At which thickness of a hydrogen-capped film with (110) faces does the band gap of Ge (diamond) equal 0.72 eV, within 0.04 eV? Calculations with PBE in CP2K 2026.2 settle it. The geometries were not relaxed in these runs. They had been relaxed with r2SCAN before. Only 6.1, 10.2, 14.3 and 18.3 Å can be used. Other settings are not available for runs.

At 6.1 Å, the first calculation gives 1.22 eV. No setting lies past the one used first. That first value was too high. The search can therefore move in one direction only. It moves to 10.2 Å, which gives 0.74 eV. The result meets the target of 0.72 eV within the tolerance. The search stops after two runs.